We seek, among 14 crystals that contain germanium, a crystal whose maximum zone-centre phonon frequency without LO shift is 396 cm⁻¹, to within 20 cm⁻¹. Candidates are calculated one after another with r2SCAN in the unnamed plane-wave code.

For each candidate, the mean nearest-neighbour distance is already known from previous calculations. The table below shows these values.

\begin{tabular}{lrr}
\hline
candidate & structure & mean nearest-neighbour distance (Å) \\
\hline
Th2Ge & I4/mcm & 3.126 \\
TiGeO4 & I-4m2 & 1.894 \\
CdCu2GeSe4 & I-42m & 2.440 \\
SiGe3 & P3m1 & 2.419 \\
Ge7Pb & Pmm2 & 2.493 \\
Ta2SiGe & Pmm2 & 2.675 \\
Ge2Sb2Te4Se & Cm & 2.758 \\
TaNbGe & P3m1 & 2.619 \\
ZnGa2GeN4 & I-42m & 1.906 \\
WMoGe & P3m1 & 2.688 \\
GeSn3 & P-4m2 & 2.723 \\
Si3Ge4Sn & I-42m & 2.429 \\
CdAu2GeSe4 & I-42m & 2.492 \\
TiGeO4 & Pmc2\_1 & 1.809 \\
\hline
\end{tabular}

Among crystals that contain germanium, a larger mean nearest-neighbour distance has in earlier results mostly gone together with a lower maximum zone-centre phonon frequency without LO shift. The search draws on this tendency. The search starts with CdAu2GeSe4. The result is 248 cm⁻¹. Too low a result points to a crystal with a smaller mean nearest-neighbour distance. The choice is SiGe3, with 2.419 Å. It yields 399 cm⁻¹. The result falls within the tolerance around the target. This crystal is therefore the one looked for, found after two runs.